Calculations with r2SCAN in the unnamed plane-wave code are used to find a suitable pressure for TiIr3 (Cu3Au type). The target is a mean nearest-neighbour distance of 2.717 Å. The tolerance is 0.001 Å. Calculations are restricted to the settings 0, 2, 4, 6 and 8 GPa.

The first run is at 0 GPa. It gives 2.723 Å.

The value so far is too high. Since pressure usually brings the atoms closer together, the next setting is taken from the side this points to. That setting is 2 GPa. It gives 2.717 Å. The run at 2 GPa gives 2.717 Å. This meets the target of 2.717 Å. The search took two runs.